The aim is the strain along [010] under uniaxial stress at which Co2CuRu (C2/m) has a mean nearest-neighbour distance of 2.4972 Å, to within 0.0004 Å. Calculations use PBEsol in VASP. The choice is limited to 0, +1.2, +2.4 and +3.6 %, since calculations are possible at these settings and at no others.

The search begins at 0 %, with a result of 2.5053 Å. The opening run, at the extreme setting, gave a value above the target. That leaves settings on a single side, and +2.4 % came next, with a result of 2.4988 Å. Still short of the target in the right direction, the search continues at +3.6 %. It gives 2.4970 Å. Since the result is within the tolerance, the search ends. Between the runs, interpolation puts exactly 2.4972 Å at about +3.47 %.